Calculations with PBEsol in GPAW are used to find, among 11 films with (100) faces that contain antimony, a crystal with a work function of 3.045 eV, within 0.060 eV. The candidates are treated one at a time. Values of the mean nearest-neighbour distance, obtained in earlier calculations, are available for all candidates and are given below.

```json
[
  {"candidate": "In5Bi3Sb2(100)", "crystal structure": "–", "film": "12 Å, Sb at the surface", "mean nearest-neighbour distance (Å)": 3.0173},
  {"candidate": "LaSbTe(100)", "crystal structure": "P4/nmm", "film": "10.9 Å", "mean nearest-neighbour distance (Å)": 3.1033},
  {"candidate": "GaNi2Sb(100)", "crystal structure": "Pmn2_1", "film": "3.7 Å", "mean nearest-neighbour distance (Å)": 2.3917},
  {"candidate": "Ti2Ge2BiSb(100)", "crystal structure": "–", "film": "7 Å, Bi at the surface", "mean nearest-neighbour distance (Å)": 2.6913},
  {"candidate": "Sr4BiSb(100)", "crystal structure": "I4mm", "film": "10.0 Å", "mean nearest-neighbour distance (Å)": 3.3206},
  {"candidate": "In3SbAs2(100)", "crystal structure": "–", "film": "8 Å, As at the surface", "mean nearest-neighbour distance (Å)": 2.9269},
  {"candidate": "AlIn4SbP4(100)", "crystal structure": "I-4", "film": "4.7 Å", "mean nearest-neighbour distance (Å)": 2.4913},
  {"candidate": "Ga3SbAs2(100)", "crystal structure": "I-4m2", "film": "6.2 Å", "mean nearest-neighbour distance (Å)": 2.4991},
  {"candidate": "Ca2Sb(100)", "crystal structure": "I4/mmm", "film": "7.1 Å", "mean nearest-neighbour distance (Å)": 3.1672},
  {"candidate": "TiGaSb(100)", "crystal structure": "Fdd2", "film": "5.3 Å", "mean nearest-neighbour distance (Å)": 2.5998},
  {"candidate": "KCo2SbAs(100)", "crystal structure": "I4mm", "film": "3.8 Å", "mean nearest-neighbour distance (Å)": 2.5223}
]
```

In selecting candidates, use is made of the observation, based on earlier results for films with (100) faces that contain antimony, that a larger mean nearest-neighbour distance is mostly associated with a smaller work function.

For TiGaSb(100), the first crystal considered, the work function comes out as 4.455 eV. To lower the result, a candidate with a larger mean nearest-neighbour distance is selected, namely Ca2Sb(100) (3.1672 Å). It yields 3.018 eV. The result matches the target of 3.045 eV within the tolerance, so this crystal is identified as the one sought.